### A search of crystals that contain sulfur for a given volume per atom

Which of the 11 crystals that contain sulfur has a volume per atom of 25.5 Å³? A result within 0.4 Å³ is accepted, and the volume per atom is obtained for each candidate separately from rSCAN calculations in GPAW. The following table gives the known mean atomic mass of every candidate.

| candidate | structure | mean atomic mass (u) |
|---|---|---|
| GeAs2Te3S | Imm2 | 91 |
| LaS | rock salt | 85 |
| Mn2SeS | P3m1 | 55 |
| Hg2SeS | P-4m2 | 128 |
| BeS | zinc blende | 21 |
| Mg2SeS | P4/mmm | 40 |
| SnS | rock salt | 75 |
| KInS2 | R-3m | 55 |
| PbS | rock salt | 120 |
| HgPbS2 | P3m1 | 118 |
| GeS | rock salt | 52 |

Earlier results for crystals that contain sulfur show that those with a higher mean atomic mass mostly have a larger volume per atom. This is used to guide the choice of the next candidate.

Hg2SeS is calculated first. The result is 27.9 Å³. As the result is too high, HgPbS2 is taken next, its mean atomic mass of 118 u being lower. The calculation gives 30.5 Å³. The outcome for HgPbS2 moves away from the target, so the mean atomic mass is seen to be an imperfect guide. The search is continued with the remaining candidates. A value above the target calls for a crystal with a lower mean atomic mass. The choice falls on LaS (85 u), which yields 25.5 Å³. The crystal sought has thus been found, after three runs.